# Search among crystals of space group Cm for a given minimum direct gap

A search is made among 10 crystals of space group Cm for a minimum direct gap of 3.5 eV, within 0.1 eV. One candidate at a time is calculated, with PBE in GPAW 26.7.0. Structures were relaxed beforehand with PBEsol, not with the method used here. The candidates, with their known mean atomic mass:

```json
[
  {"candidate": "Ga2InP3", "mean atomic mass (u)": 57.9},
  {"candidate": "Ga2AsN", "mean atomic mass (u)": 57.1},
  {"candidate": "K2IBrO6", "mean atomic mass (u)": 38.1},
  {"candidate": "Cs3Bi7Se12", "mean atomic mass (u)": 127.7},
  {"candidate": "Si10GeSn", "mean atomic mass (u)": 39.3},
  {"candidate": "AlBN2", "mean atomic mass (u)": 16.5},
  {"candidate": "Ga4SbAs2P3", "mean atomic mass (u)": 64.3},
  {"candidate": "Bi2Sb2Te3S3", "mean atomic mass (u)": 114.0},
  {"candidate": "Rb2IBrO6", "mean atomic mass (u)": 47.4},
  {"candidate": "Na2IBrO6", "mean atomic mass (u)": 34.9}
]
```

The choice was guided by earlier results for crystals of space group Cm: where the mean atomic mass is higher, the minimum direct gap is mostly smaller. A first calculation, for Si10GeSn, gives 0.3 eV. Too low. Next comes AlBN2, whose mean atomic mass is lower (16.5 u). Result: 3.5 eV. With this, a crystal matching the target of 3.5 eV is identified. The search ends here.